## Searching over the biaxial strain in the (100) plane for a chosen mean nearest-neighbour distance of AlWO4 (C2/m)

Here the goal is a mean nearest-neighbour distance of 1.909 Å for AlWO4 (C2/m), within 0.001 Å, and the setting to vary is biaxial strain in the (100) plane. All runs use PBEsol in VASP 6.6.1. The available runs are at 0, +1, +2 and +3 %, and computing at any other setting was not possible.

First try: 0 %, which gives 1.900 Å. So far the result is too low, and stretching a crystal usually moves its atoms apart. That points to +1 %, and running it gave 1.905 Å. Based on a straight line through the previous two runs, about +1.8 % should do it. Running at +2 %, the nearest option, gives 1.909 Å. That matches 1.909 Å within tolerance, so the search is done.

The full list of runs, kept in the order they were carried out, is below.

| strain (%) | mean nearest-neighbour distance (Å) |
|---|---|
| 0 | 1.900 |
| 1 | 1.905 |
| 2 | 1.909 |